The question here is which of 15 crystals that contain nickel has a density of 10.23 g/cm³, within 0.40 g/cm³. The density is calculated for one candidate at a time with PBE in GPAW 26.7.0.

The table below gives the mean atomic mass of each candidate, which is available before the search begins.

| candidate | structure | mean atomic mass (u) |
|---|---|---|
| MnCd2NiS4 | P3m1 | 58.3 |
| MnFeNi2Ge2 | P-3m1 | 62.2 |
| Co2Ni9Pt | P4/mmm | 70.1 |
| Co4NiPtRu2 | P2/m | 86.5 |
| NiPdGe2 | Pmc2_1 | 77.6 |
| Ni2Cu3PtIr3 | P31m | 120.0 |
| NiCu | WC type | 61.1 |
| CoNiCuPt | P4mm | 94.1 |
| Ni3Ge | Cu3Au type | 62.2 |
| NiPt | CsCl type | 126.9 |
| Fe4CoNi2 | R-3m | 57.1 |
| Cs2Ni2PdSe4 | C2/m | 89.5 |
| AlNi2W | Heusler | 82.1 |
| MnFeNi2 | C2/m | 57.0 |
| Ni3Pd | Cmmm | 70.6 |

Earlier results for crystals that contain nickel indicate that a higher mean atomic mass mostly goes with a higher density, and the workflow uses this to choose among the candidates. The first calculation, for Ni3Ge, yields 9.02 g/cm³. The result falls short of the target, so the search moves to Ni3Pd, whose mean atomic mass of 70.6 u is higher. It gives 9.65 g/cm³. A linear estimate based on the last two results points to a mean atomic mass of about 78.3 u, so NiPdGe2, whose mean atomic mass of 77.6 u is nearest among those left, is calculated next. It gives 8.52 g/cm³. The result for NiPdGe2 moved away from the target, against the rule of thumb, which shows that mean atomic mass is not all that matters. The search continues. Since the result lies below the target, a crystal with a higher mean atomic mass is taken next: Co4NiPtRu2, at 86.5 u, which gives 11.56 g/cm³. Following a straight line through the previous two results, the target should lie at a mean atomic mass near 82.6 u. Of the crystals not yet calculated, AlNi2W (82.1 u) is closest, giving 10.54 g/cm³. This crystal is therefore the one the search was looking for, and the search ends after five runs.